From 11 films with (010) faces, a crystal is to be identified whose ionisation energy is 6.00 eV, within 0.07 eV. The ionisation energy is obtained one candidate at a time from PBEsol calculations in Quantum ESPRESSO. Earlier calculations give the following values of mean nearest-neighbour distance for the candidates.

| candidate | crystal structure | film | mean nearest-neighbour distance (Å) |
|---|---|---|---|
| MgCd3Se2S2(010) | Cm | 6.3 Å | 2.4814 |
| LaBO3(010) | Pnma | 5.1 Å | 1.5519 |
| RbKCu2O4(010) | Amm2 | 11.7 Å | 2.0275 |
| Al2GaIn2As5(010) | Cm | 6.2 Å | 2.4815 |
| AgPS3(010) | C2/m | 13.5 Å | 2.1254 |
| ScAlInN3(010) | Imm2 | 6.7 Å | 2.1335 |
| ZnSiAsP(010) | Cc | 11.6 Å | 2.2956 |
| TiO2(010) | Pbca | 13.8 Å | 1.8623 |
| PbSO3(010) | P2_1/m | 8.0 Å | 1.7362 |
| Ti2N2O(010) | Cc | 5.1 Å | 1.8627 |
| Ag2GeS3(010) | Cmc2_1 | 3.5 Å | 2.2407 |

Among films with (010) faces, the ionisation energy has in earlier results mostly fallen as the mean nearest-neighbour distance rises, and the search is guided accordingly. The search begins with ZnSiAsP(010). Its ionisation energy is calculated to be 5.31 eV. Since the value is too low, a candidate with a smaller mean nearest-neighbour distance is chosen, namely AgPS3(010) (2.1254 Å). The calculation gives 5.43 eV. The value is too low. Taking RbKCu2O4(010) next, whose mean nearest-neighbour distance is 2.0275 Å and thus smaller, gives 3.73 eV. The value for RbKCu2O4(010) departs from the target, contrary to expectation from the mean nearest-neighbour distance. Other factors evidently play a part. The search proceeds. As the value falls short of the target, the next candidate should have a smaller mean nearest-neighbour distance. This is LaBO3(010), at 1.5519 Å, which gives 6.26 eV. As the value exceeds the target, the next candidate should have a larger mean nearest-neighbour distance. This is PbSO3(010), at 1.7362 Å, which gives 6.00 eV. This crystal is therefore the one sought, and the search ends.